Our goal here: a maximum zone-centre phonon frequency without LO shift of 325 cm⁻¹ for KZnP (P6_3/mmc), within 2 cm⁻¹, by choosing the right biaxial strain in the (0001) plane. All runs are done with PBE in VASP. The available settings are -1, 0, +1 and +2 %. Nothing in between can be computed.

At 0 %, our first calculation gives 307 cm⁻¹.

That is too low. One run does not tell us which way to go, so we make a second run at -1 %, which gives 324 cm⁻¹.

This is within the tolerance of the target, so the search stops here.